**Screening crystals of space group Ccc2 for a target lattice parameter c**

Among 15 crystals of space group Ccc2, the aim is to find one whose lattice parameter c is 6.29 Å, within 0.04 Å. Each candidate is calculated in turn with PBE+U using VASP 6.6.1.

The candidates and their known mean atomic mass are as follows:

| candidate | mean atomic mass (u) |
|---|---|
| MgMnBO4 | 22.01 |
| CaMnBO4 | 24.26 |
| NiPbBO4 | 48.67 |
| CaAlFeO4 | 26.70 |
| MnGaBO4 | 28.50 |
| CaFeBO4 | 24.39 |
| CaVBO4 | 23.69 |
| MgCrBO4 | 21.59 |
| MgGaFeO4 | 30.55 |
| MnAlBO4 | 22.39 |
| SrCrBO4 | 30.63 |
| FeHgBO4 | 47.32 |
| CrCdBO4 | 34.17 |
| MgCoBO4 | 22.58 |
| SrFeBO4 | 31.18 |

Earlier results for crystals of space group Ccc2 show that those with a higher mean atomic mass mostly have a larger lattice parameter c. This guides the choice of the next candidate. First, MnGaBO4 is calculated. Its lattice parameter c is 5.82 Å. The result is below the target. The next candidate, CrCdBO4, has a higher mean atomic mass of 34.17 u and gives 5.76 Å. The result for CrCdBO4 does not follow the rule of thumb and lies further from the target. Other factors besides the mean atomic mass play a part, and the search goes on. To bring the value up, a crystal with a higher mean atomic mass is chosen: FeHgBO4, at 47.32 u. It gives 6.29 Å. This is the crystal the search was looking for, found after three runs.